**Selecting one of the crystals that contain tin by its elastic constant C44**

The question is which of 11 crystals that contain tin has an elastic constant C44 of 53 GPa, within 2 GPa. I calculate the elastic constant C44 with MACE-MPA-0+D3(BJ) in MACE, one candidate at a time. The table below lists the formation energy of each candidate from earlier calculations.

```
candidate  structure  formation energy (eV/atom)
MgSn5O6         P4mm                     −1.6414
Sn2TeS3         R-3m                     −0.4198
SnSb2O6           R3                     −1.4571
LaTaSn2O6        R-3                     −2.5114
SnO2           Fd-3m                     −1.3358
Li8SnO6       P6_3cm                     −2.0310
BaCaSn2O6     P4/mmm                     −2.4082
Ti2SnPbO6     P4/mmm                     −2.4541
SnSiO4           I-4                     −2.2308
Zn4SiSnO8      F-43m                     −1.8505
TiSnS4          P3m1                     −0.9335
```

Earlier results for crystals that contain tin show that those with a higher formation energy mostly have a lower elastic constant C44. This relation guides the choice among the candidates.

1. Starting with TiSnS4, I obtain an elastic constant C44 of 11 GPa.
2. That is too low, so the next candidate should have a lower formation energy. I chose Li8SnO6, whose formation energy is −2.0310 eV/atom. It gives 52 GPa.

That matches the target of 53 GPa, and the search ends after two runs.